Among 10 crystals that contain molybdenum, the one with a Young's modulus of 142.4 GPa, within 10.0 GPa, is sought. The Young's modulus is calculated with PET-OMAD-S in UPET for one candidate at a time.

Earlier calculations provide the formation energy for each candidate. These values are collected below.

```json
[
  {"candidate": "Mo6SbTe8 (R-3)", "formation energy (eV/atom)": -0.14},
  {"candidate": "ScNbVMo (Pm)", "formation energy (eV/atom)": 0.13},
  {"candidate": "ScTaMo2 (P2/m)", "formation energy (eV/atom)": 0.09},
  {"candidate": "Nb2WMoAs4 (Pmm2)", "formation energy (eV/atom)": -0.43},
  {"candidate": "HfMoAs2 (Imm2)", "formation energy (eV/atom)": -0.66},
  {"candidate": "TaWMo2Si8 (I-4m2)", "formation energy (eV/atom)": -0.53},
  {"candidate": "TiMoC2 (P4/mmm)", "formation energy (eV/atom)": -0.49},
  {"candidate": "Ta3WMo2 (Amm2)", "formation energy (eV/atom)": -0.08},
  {"candidate": "Ti2RuMoN2 (Imm2)", "formation energy (eV/atom)": -0.87},
  {"candidate": "IrMoGe2 (P2_1)", "formation energy (eV/atom)": -0.22}
]
```

Earlier results for crystals that contain molybdenum show that those with a higher formation energy mostly have a lower Young's modulus. This is used to guide the choice of candidates. For ScNbVMo, the first candidate, the calculated Young's modulus is 104.2 GPa. A lower formation energy is sought in the next candidate because the last result lies below the target. This leads to ScTaMo2, with 0.09 eV/atom, which gives 146.0 GPa. This is within the tolerance around the target of 142.4 GPa, so this crystal is the one sought. The search is ended after two runs.